Using PET-MAD-S 1.6 in UPET, we look for the share of In replaced by Al at which the shear modulus of In5Sb2As3 (Cm) equals 31.6 GPa to within 0.6 GPa. Keep in mind that calculations are available only at 0, 20, 60, 80 and 100 %, so the answer has to be one of these settings.

The first run, at 60 %, gives 28.4 GPa. Since the result lies below the target and a single run shows no trend, we add a run at 0 %. It gives 23.0 GPa. A straight line through the last two runs reaches the target at about 96 %. The nearest available setting is 100 %, which gives 34.8 GPa. Drawing a straight line through the last two results, we expect the target at about 73 %. The nearest setting we can use is 80 %, and it gives 31.3 GPa. That is within the tolerance, which ends the search after four runs.